Which of 8 crystals that contain indium has a maximum zone-centre phonon frequency without LO shift of 224 cm⁻¹, within 20 cm⁻¹? Candidates are calculated one by one with PBEsol in VASP. For each candidate, volume per atom is already known from earlier calculations:

\begin{tabular}{lr}
\hline
candidate & volume per atom (Å³) \\
\hline
Hf2InN (P6\_3/mmc) & 16.3 \\
Ga5InSb6 (P3m1) & 29.6 \\
Sc3Al3InN7 (I4mm) & 10.3 \\
AlIn4As3N2 (C2) & 20.8 \\
AlIn2P3 (I-4m2) & 23.6 \\
AlInO3 (R3c) & 10.2 \\
Al3InAs4 (I-42m) & 24.1 \\
InNi3Bi (P-6m2) & 16.0 \\
\hline
\end{tabular}

The choice follows a trend seen before in crystals that contain indium. A larger volume per atom there mostly means a lower maximum zone-centre phonon frequency without LO shift.

1. The first crystal calculated is AlIn4As3N2, with a maximum zone-centre phonon frequency without LO shift of 624 cm⁻¹.
2. This is too high, so a crystal with a larger volume per atom comes next: Ga5InSb6, whose volume per atom is 29.6 Å³. It gives 217 cm⁻¹.

That matches the target of 224 cm⁻¹, so this crystal is the answer. Search closed after two runs.